Which value of the biaxial strain in its plane brings ZrHfSeS3O2 (single layer) to the wanted film height

My goal was a film height of 6.211 Å for ZrHfSeS3O2 (single layer), within 0.010 Å, by adjusting the biaxial strain in its plane. I did the calculations in UPET at the PET-OMat-S level. Of all the settings, only -2, -1, 0, +1 and +2 % are open to me for runs.

Starting at 0 %, I got a value of 6.257 Å. That is too high, and from one run I couldn't tell which way to go, so I tried +2 % next. It gave 6.158 Å. A straight line through the last two runs reaches the target at about +0.9 %. The nearest setting I could use was +1 %, and it gave 6.207 Å. This meets the target of 6.211 Å within the tolerance, and I ended the search after three runs.

The table below collects the runs described above, in the order in which I made them.

```
strain (%)  height (Å)
0                6.257
2                6.158
1                6.207
```